### TiPtGe (half-Heusler): steering its mean nearest-neighbour distance with the biaxial strain in the (110) plane

Which biaxial strain in the (110) plane brings the mean nearest-neighbour distance of TiPtGe (half-Heusler) to 2.5418 Å, give or take 0.0050 Å? Runs with SCAN+rVV10 in VASP settle it. The available runs cover -3, -1.5, 0, +1.5 and +3 % and nothing in between.

A first run at 0 % returns 2.5525 Å.

So far the result is too high, and stretching a crystal usually moves its atoms apart. That points the search toward -3 %, where the value becomes 2.4940 Å.

The target lies between the results at -3 % and 0 %, so the next run goes to -1.5 %, between the two. It gives 2.5258 Å.

Between -1.5 % and 0 %, neighbours among the available settings, the results bracket the target of 2.5418 Å without either landing inside the tolerance. 0 % comes closest, at 2.5525 Å. Linear interpolation places the target at about -0.6 %.